Pressure needed to reach a target density for SrPbP (P-6m2)

At which pressure does the density of SrPbP (P-6m2) reach 6.328 g/cm³, within 0.040 g/cm³? Calculations with PET-OMat-S in UPET 0.3.1 answer this. Runs are possible only at 0, 2, 4 and 6 GPa.

At 0 GPa, the first run gives 6.046 g/cm³. It is known that pressure raises the density. With the current value too low, that points to 2 GPa, and the run there gives 6.348 g/cm³. The target of 6.328 g/cm³ is met within the tolerance, and the search is complete after two runs.